**How the biaxial strain in its plane changes the film height of Hf3TeS5 (single layer)**

The target is a film height of 3.293 Å for Hf3TeS5 (single layer). A deviation of up to 0.010 Å is acceptable. We change the biaxial strain in its plane and calculate with PET-OMat-S+D3(BJ) in UPET 0.3.1. Only the following settings can be chosen for a run: 0, +1.5, +3 and +6 %.

First we try 0 %. We obtain 3.342 Å.

The first run sat at one end of the range of settings, and its result came out too high. That leaves settings on one side only. The next run, at +1.5 %, gives 3.286 Å. That is what we wanted. The target of 3.293 Å is reached within the tolerance, and the search ends after two runs.